### Dependence of the minimum direct gap of TaVO5 (P2/m) on pressure, with a search for a set value

Calculations with vdW-DF-cx in SIESTA serve to establish the pressure at which TaVO5 (P2/m) attains a minimum direct gap of 1.01 eV, within 0.01 eV. The available runs are restricted to the settings 0, 2.5, 5 and 10 GPa.

The first run, at 0 GPa, gives 1.04 eV. Because the initial run was made at the extreme setting and its value was too high, the search could continue in one direction only. At 2.5 GPa the value is 1.01 eV. With this result the target of 1.01 eV is met within the tolerance, and the search ends.